We screen 12 crystals of space group Imma for a density of 4.6 g/cm³, allowing 0.2 g/cm³, with sequential PET-MAD-S 1.6 calculations in UPET 0.3.1.

All candidates come with a known mean atomic mass, given in the following table.

| candidate | mean atomic mass (u) |
|---|---|
| BaZn2 | 89 |
| PdMoS4 | 55 |
| Zr2SnN4 | 51 |
| BaSrCl2F2 | 56 |
| ZrVW | 109 |
| Ge2SnN4 | 46 |
| Si4Sn | 46 |
| SnSeS | 77 |
| SiGe4 | 64 |
| Pb2SeS | 131 |
| Sn | 119 |
| Hf2TaNbC4 | 85 |

Earlier results for crystals of space group Imma show that those with a higher mean atomic mass mostly have a higher density, and this guides the choice of candidates.

1. Si4Sn comes first, with a calculated density of 3.4 g/cm³.
2. The value falls short of the target. We therefore choose BaSrCl2F2, whose mean atomic mass is higher at 56 u, and obtain 4.2 g/cm³.
3. From a straight line through the two most recent results, the target corresponds to a mean atomic mass of about 61 u. The closest remaining crystal is SiGe4 (64 u), with a result of 4.7 g/cm³.

This crystal fulfils the criterion, which concludes the search.